We look among 11 crystals that contain silver for one with an elastic constant C44 of 29 GPa, within 3 GPa. Each candidate is calculated separately with PBE in Quantum ESPRESSO 7.5. The formation energy of every candidate is already known from previous calculations. The values are collected here:

| candidate | structure | formation energy (eV/atom) |
|---|---|---|
| AgMo3 | P4/mmm | 0.431 |
| AgPt3 | Cu3Au type | 0.030 |
| CoAg | P4/nmm | 0.228 |
| AgPb | CsCl type | 0.087 |
| Li7Ag2N3 | R-3m | −0.251 |
| KAgSnF6 | F-43m | −2.264 |
| LiAg | CsCl type | −0.222 |
| KAgSiF6 | F-43m | −2.647 |
| LiAgO | P4/mmm | −0.904 |
| K2AlAgCl6 | Fm-3m | −1.523 |
| K2InAgCl6 | Fm-3m | −1.361 |

Previous results for crystals that contain silver indicate that the elastic constant C44 is mostly higher when the formation energy is higher. That helps us choose among the candidates. The first candidate is CoAg, and its elastic constant C44 comes out as 60 GPa. That is too high, so the next candidate has a lower formation energy: LiAgO, with −0.904 eV/atom. It gives 19 GPa. The result is below target, so Li7Ag2N3, with a higher formation energy of −0.251 eV/atom, is next. It gives 23 GPa. As the value falls short of the target, the next candidate is chosen with a higher formation energy. This is AgPt3 (0.030 eV/atom), which yields 83 GPa. Drawing a straight line through the last two results, we expect the target at a formation energy of roughly −0.223 eV/atom. We take LiAg (−0.222 eV/atom) and obtain 30 GPa. We have found the crystal we were looking for, after five runs.